Among 12 crystals of space group P-4m2, one with an estimated Vickers hardness of 7.9 GPa is sought. The tolerance is 0.2 GPa. Candidates are calculated one after the other with MACE-MPA-0 in MACE 0.3.16. Earlier calculations give the formation energy of each candidate. The table lists them.

| candidate | formation energy (eV/atom) |
|---|---|
| GaInP2 | -0.31 |
| Ga2SbP | -0.25 |
| GeSn2C | 0.50 |
| AlBP2 | -0.25 |
| In2PN | 0.03 |
| GaBP2 | -0.18 |
| Al2SbP | -0.33 |
| InBP2 | 0.04 |
| Al2PN | -0.84 |
| Al2GaIn3Sb6 | -0.14 |
| AlInAs2 | -0.35 |
| Ga2PN | -0.23 |

Among crystals of space group P-4m2, a higher formation energy mostly goes with a lower estimated Vickers hardness. Earlier results show this. The choice of candidate follows from it.

The opening candidate is Ga2PN, with a result of 5.4 GPa. The result is below the target. So a crystal with a lower formation energy comes next: AlInAs2, at -0.35 eV/atom. It yields 4.0 GPa. Against the rule of thumb, AlInAs2 moved the value away from the target. The formation energy does not settle everything. The search carries on. A lower formation energy is called for, as the last value was too low. For Al2PN, with a formation energy of -0.84 eV/atom, the calculation gives 7.9 GPa. This is the crystal sought. The search is complete.